At which strain along the line at right angles to a shortest lattice vector under uniaxial stress does the band gap of GaInS2 (single layer) come to 2.059 eV, within 0.020 eV? This is answered by PBE+D3(BJ) calculations carried out in GPAW 26.7.0. All structures had been relaxed with PBEsol before the values were calculated. Runs are restricted to -1.5, 0, +1.5 and +3 %, and no other settings can be used.

The first run, at +1.5 %, gives 1.882 eV. Since the result is too low and one run does not show the direction, 0 % is tried next. The result is 2.011 eV. Not far enough yet. The next run is made further on, at -1.5 %, and gives 2.104 eV. The target of 2.059 eV is bracketed by the adjacent settings -1.5 % and 0 %, neither of which is close enough. The best available result is therefore 2.104 eV, from -1.5 %. A straight line between the two results reaches 2.059 eV at approximately -0.8 %.